Here is the search for a transverse speed of sound of 2.3 km/s, within 0.1 km/s, among 13 crystals that contain rhenium. The transverse speed of sound was calculated for one candidate at a time, with PET-OMAD-S in UPET. From earlier calculations, the volume per atom of each candidate is as follows:

| candidate | volume per atom (Å³) |
|---|---|
| GaRe3 (Pm-3n) | 14.4 |
| TiVRe (Imma) | 15.1 |
| TiRe (CsCl type) | 14.7 |
| ReB2 (P6_3/mmc) | 9.0 |
| ReTeS (F-43m) | 21.1 |
| ZrHfV2Re2 (Pmma) | 16.4 |
| Re2Si (I4/mmm) | 13.4 |
| OsRe (Pmma) | 14.2 |
| Ti2FeRe (P4/mmm) | 13.7 |
| CrRe2MoO12 (I4/mmm) | 12.9 |
| Re3MoO12 (Im-3m) | 13.3 |
| ReMo2 (Fmmm) | 15.1 |
| ReW (CsCl type) | 15.2 |

For crystals that contain rhenium, previous results suggest that where the volume per atom is larger, the transverse speed of sound is mostly lower. I let that guide the search.

ReB2 was calculated first and gave a transverse speed of sound of 4.5 km/s. Being above the target, this pointed towards a larger volume per atom, so I took TiVRe next, with a volume per atom of 15.1 Å³, and got 2.4 km/s. So this is the crystal in question, and the search ended after two runs.